**Finding a chosen elastic constant C11 among crystals of space group I4/mmm that contain fluorine**

The target is an elastic constant C11 of 56.52 GPa, within 3.00 GPa. There are 11 crystals of space group I4/mmm that contain fluorine to choose from. Candidates are calculated one by one, using PBEsol in VASP.

Earlier calculations give the formation energy of each candidate. The table lists them.

```
candidate,formation energy (eV/atom)
Li3Cl2F,-2.16
Zn3Br4F2,-1.25
Cs2HgF4,-2.22
Ag3Cl2F,-0.57
Zn2CdBr4F2,-1.26
K2MgF4,-3.16
Rb2MgF4,-3.13
Na2MgF4,-3.06
K2MgH2F2,-1.71
SrCa2F6,-3.95
Sr2Ti2P2OF2,-2.46
```

Earlier results for crystals of space group I4/mmm that contain fluorine show a trend. Those with a higher formation energy mostly have a lower elastic constant C11. This guides the choice.

The first calculation is for K2MgH2F2. It gives an elastic constant C11 of 80.53 GPa. The value is too high. The next crystal, Zn3Br4F2, has a higher formation energy: -1.25 eV/atom. It gives 57.73 GPa. This crystal meets the target of 56.52 GPa. The search is complete.